The task is to find a crystal with an entropy at 298 K of 22.0 J/(K·mol of atoms), within 0.5 J/(K·mol of atoms). There are 15 crystals that contain fluorine to choose from. We calculate them one by one with PBEsol in VASP.

The mean atomic mass is already known for every candidate. The table lists it.

```
candidate         structure  mean atomic mass (u)
PbF2               fluorite                    82
NaHF2                  R-3m                    15
Na4HF3                Pm-3m                    19
SrZnAsF              P4/nmm                    62
LuOF                   R-3m                    70
K2MgZnF6              Fm-3m                    28
CdPdF6                  R-3                    42
GaInF6                  R-3                    37
SrAgTeF              P4/nmm                    86
KMgF3      cubic perovskite                    24
CaZnAsF              P4/nmm                    50
BaZnAsF              P4/nmm                    74
CdSnF6                  R-3                    43
SrCa3F8               Pm-3m                    30
Cs2NaInF6             Fm-3m                    52
```

We choose the next candidate with a rule from earlier results. For crystals that contain fluorine, the entropy at 298 K is mostly higher when the mean atomic mass is higher.

We begin with SrCa3F8 and obtain 24.3 J/(K·mol of atoms). This lies above the target. So we move to a lower mean atomic mass. Na4HF3 has 19 u and gives 24.2 J/(K·mol of atoms). The value is above the target. Next comes NaHF2, whose mean atomic mass is lower at 15 u. The result is 21.9 J/(K·mol of atoms). This crystal meets the target of 22.0 J/(K·mol of atoms). The search ends after three runs.